This record addresses the following question: at which share of Cd replaced by Mg does the volume per atom of ZnCdO2 (P3m1) reach 12.399 Å³, within 0.100 Å³? The answer is determined by calculations with r2SCAN+D3(BJ)-ATM in the unnamed plane-wave code. Calculations are available only at the following settings: 0, 33.3, 66.7 and 100 %.

The run at 100 %, the first of the series, gives 11.719 Å³. A value that is too low at the outermost setting leaves only one direction open. This was the outcome of the first run, and the search continued with 33.3 %, which gave 13.072 Å³. A straight line through the last two runs reaches the target at about 66 %. The nearest available setting is 66.7 %, which gives 12.344 Å³. This is within the tolerance, and the search ends here.

The following table gives all runs described above, in the order in which they were made.

```
share replaced (%)  volume per atom (Å³)
100                               11.719
33.3                              13.072
66.7                              12.344
```